# Picking a crystal by band gap from among crystals of three elements

The question here is which of 13 crystals of three elements has a band gap of 7.868 eV, within 0.100 eV. We calculate the band gap one candidate at a time with mBJ in VASP. The geometry of each crystal comes from an earlier relaxation with PBE. The table below gives the mean atomic mass of each candidate, which we know in advance.

| candidate | mean atomic mass (u) |
|---|---|
| InAlN2 (I-42d) | 42.45 |
| Tl6TeO6 (R-3) | 111.53 |
| PbTiO3 (Amm2) | 60.61 |
| InAgS2 (I-42d) | 71.70 |
| Zn2SO4 (P2/c) | 32.40 |
| SnSiO4 (P2) | 35.13 |
| KAsF6 (R-3) | 28.50 |
| InCu7O4 (C2/m) | 51.97 |
| Rb2PbO3 (Cmc2_1) | 71.02 |
| NbAlO4 (P-4m2) | 30.65 |
| Cs3As5O9 (P31m) | 53.96 |
| CuBiO2 (P3m1) | 76.13 |
| Cd5SeS4 (R3m) | 76.93 |

Among crystals of three elements, earlier results show that a higher mean atomic mass mostly comes with a smaller band gap. This guides which candidate we try next.

Starting with Rb2PbO3, the band gap is 2.553 eV. With the value below the target, KAsF6 is tried next for its lower mean atomic mass of 28.50 u. The result is 7.929 eV. That matches the target of 7.868 eV, and we can stop after two runs.